## Finding the biaxial strain in the (100) plane that gives Mg2PN3 (Cmc2_1) a chosen band gap

The task is to find the biaxial strain in the (100) plane that brings the band gap of Mg2PN3 (Cmc2_1) to 3.871 eV, within 0.020 eV. Each run is a vdW-DF-C09 calculation in SIESTA 5.4.2. The crystal structures were relaxed beforehand with HSE06. Only the settings -2.4, -1.2, 0, +1.2 and +2.4 % are open to us.

We begin at 0 %. The result is 3.766 eV.

We are below the target. To learn the direction, a second run is needed. At +1.2 % it gives 3.640 eV.

A straight line through the last two runs reaches the target at about −1.0 %. The nearest available setting is −1.2 %. It gives 3.872 eV.

This meets the target within the tolerance. The search took three runs.